Using WC in FLEUR, we search for the biaxial strain in the (001) plane at which the Fermi velocity of CrC (rock salt) equals 2.888 ×10⁵ m/s, give or take 0.020 ×10⁵ m/s. The geometries used here come from an earlier relaxation with PBEsol. Since calculations could be done at -3, -2, -1 and 0 % only, the question must be answered among these values.

The first run, at 0 %, gives 2.810 ×10⁵ m/s. Too low at the outermost setting: the remaining candidates all lie on one side. Moving to -1 %, we obtain 2.895 ×10⁵ m/s.

That is close enough to 2.888 ×10⁵ m/s, and the search stops after two runs. Interpolation between the calculated points puts the setting for exactly 2.888 ×10⁵ m/s at about -0.92 %.